Using rVV10 in the unnamed plane-wave code, we calculate the mean nearest-neighbour distance of 9 crystals that contain selenium one after the other until one reaches 2.9282 Å within 0.0100 Å. The table below gives the known mean atomic mass of each candidate.

```
candidate           mean atomic mass (u)
V3MoSe8 (P-6m2)                    73.38
W3MoTeSe7 (Cm)                    110.66
ReMoSeS3 (Pm)                      76.22
Cd3Sn3Te3SeS2 (Cm)                101.60
In2SeS (R3m)                       85.17
MoSeS (R3m)                        68.99
VWSeS3 (P3m1)                      68.32
SnSeS (P2/m)                       76.58
Ge3SnSe2S2 (Pm)                    69.83
```

For crystals that contain selenium, previous results indicate that mean atomic mass and mean nearest-neighbour distance mostly rise together, so that a higher mean atomic mass points to a larger mean nearest-neighbour distance. This serves as a guide in the search. The first candidate is V3MoSe8, and its mean nearest-neighbour distance comes out as 2.5363 Å. Since the result falls short of the target, the next candidate has a higher mean atomic mass. We take Cd3Sn3Te3SeS2 (101.60 u) and find 2.9213 Å. The crystal therefore satisfies the condition, and the search stops here.